The band gap of MgZn4CdO6 (P2/m) was calculated with FLEUR MaX-R8.1 at the revPBE level for several values of the biaxial strain in the (001) plane, until a value of 0.774 eV was reached within 0.009 eV. The atomic positions and cell parameters had been optimized with r2SCAN before these calculations were performed. Runs can be performed only at the settings -1.6, -0.8, 0, +0.8 and +1.6 %, and no intermediate values are accessible.

A first run at +0.8 % gave 0.732 eV.

A second run at +1.6 % was made to determine the direction, since the first value was too low. It yielded 0.684 eV.

From a straight line through the two most recent points, the target is expected at about +0.10 %. The run at 0 %, the nearest available setting, yielded 0.773 eV.

With this value, the target is reproduced within the tolerance, and the search was terminated.